At what pressure does the density of AlBN2 (P3m1) come to 3.430 g/cm³, within 0.010 g/cm³? The runs below, done with MACE-MPA-0 in MACE, answer this. Keep in mind that we can run it at 0, 5, 10 and 20 GPa, and at no other setting.

At 0 GPa, the first calculation gave 3.310 g/cm³. The value so far is too low. Since pressure raises the density, the next setting belongs on the side that corrects this, so I tried 10 GPa, which gives 3.435 g/cm³. That meets the target within the tolerance, so there was no need to go further. In all, the search used two runs. An interpolation between the runs suggests that exactly 3.430 g/cm³ would be reached near 9.60 GPa.